At what pressure does the mean nearest-neighbour distance of ZnHgTeS (R3m) reach 2.3977 Å, within 0.0040 Å? Calculations with r2SCAN in GPAW 26.7.0 are used to answer this. Results can be obtained at 0, 2, 4, 6 and 8 GPa and at no other setting.

The initial run is made at 0 GPa and gives 2.4614 Å. Given that pressure usually brings the atoms closer together, a value that is too high points towards 2 GPa. The run at that setting gives 2.4365 Å. Drawing a straight line through the two latest results gives roughly 5.1 GPa. The run is made at 6 GPa, the nearest available, and returns 2.3957 Å. That result lies within the tolerance, and the search is complete.

The runs described above are listed below in the order in which they were carried out.

| pressure (GPa) | mean nearest-neighbour distance (Å) |
|---|---|
| 0 | 2.4614 |
| 2 | 2.4365 |
| 6 | 2.3957 |